# Choosing among crystals that contain mercury by effective hole mass

Which of 10 crystals that contain mercury has an effective hole mass of 0.158 mₑ, to within 0.030 mₑ? The effective hole mass is calculated for one candidate at a time, with PBE in GPAW 26.7.0. The table below lists the band gap of every candidate, taken from earlier calculations.

```
candidate	band gap (eV)
Cu2HgI4 (I-42m)	0.61
CdHgTeS (P2)	0.44
ZnHg2S3 (C2)	1.58
Zn2CdHgTe4 (Cm)	0.36
AgHgAsS3 (Cc)	1.21
ZnBe3Hg2Te6 (P3m1)	0.64
MgHgSe2 (P3m1)	0.33
HgTe (P3_221)	0.47
Be2CdHgSe4 (P3m1)	0.65
ZnCd2HgS4 (P3m1)	0.66
```

To guide the choice, we rely on earlier results for crystals that contain mercury: where the band gap is larger, the effective hole mass is mostly larger as well.

1. We start with Be2CdHgSe4. Its effective hole mass is calculated to be 0.278 mₑ.
2. The result is above the target, so we move to a crystal with a smaller band gap. We choose HgTe (0.47 eV), which gives 0.586 mₑ.
3. Contrary to the rule of thumb, HgTe takes us further from the target. Clearly the band gap does not decide everything, but we carry on. To bring the value down, we pick a crystal with a smaller band gap: MgHgSe2, at 0.33 eV. This gives 0.148 mₑ.

As this falls within the tolerance, the search ends with this crystal, after three runs in total.